## Searching crystals of three elements for a chosen band gap

We look for the crystal among 10 crystals of three elements whose band gap is 1.9 eV, within 0.2 eV, and calculate the band gap of one candidate at a time with HSE03 in VASP. The crystal structures rest on a relaxation with PBEsol, carried out before the present calculations.

The following table gives the known mean atomic mass of all candidates.

```
candidate          mean atomic mass (u)
Al3InAs4 (Amm2)                    61.9
Si4GeSn (Imm2)                     50.6
Ca3TlN (Pm-3m)                     67.7
ZrTiO4 (C2)                        33.8
Mg2ZnO3 (P-3m1)                    27.0
Zr2SN2 (P6_3/mmc)                  48.5
ScBiO3 (R3c)                       60.4
LiBeSb (P6_3mc)                    45.9
YVO4 (I4_1/amd)                    34.0
Hf3Ge3N8 (Pm)                      61.8
```

For crystals of three elements, earlier results link a higher mean atomic mass to a smaller band gap in most cases, and the search relies on this link.

For the first candidate, Hf3Ge3N8, the calculation gives 2.6 eV. To bring the result down, the next candidate is Ca3TlN, whose mean atomic mass of 67.7 u is higher. It gives 0.0 eV. The linear estimate from the two latest results points to a mean atomic mass near 63.4 u. The closest remaining candidate is Al3InAs4, at 61.9 u, which yields 1.8 eV. With this result, the search has found the crystal it looks for.